Finding the share of O replaced by S at which MgZn4O5 (Imm2) reaches a target lattice parameter c

At which share of O replaced by S does the lattice parameter c of MgZn4O5 (Imm2) reach 5.44 Å, within 0.04 Å? This section answers the question with PBEsol calculations in the unnamed plane-wave code. Calculations are available only at 0, 40, 60, 80 and 100 %.

A first calculation at 40 % yields 4.83 Å.

A value below the target after one run leaves the direction open, so the next run is placed at 0 %. The result is 4.54 Å.

The last step went in the wrong direction, so the next run is made on the other side, at 60 %. It gives 4.96 Å.

The result approached the target but did not reach it. A further step to 80 % gives 5.20 Å.

A straight line through the previous two results crosses the target at about 100 %. Taking the nearest available setting, 100 %, yields 5.42 Å.

With this result inside the tolerance, the search is complete.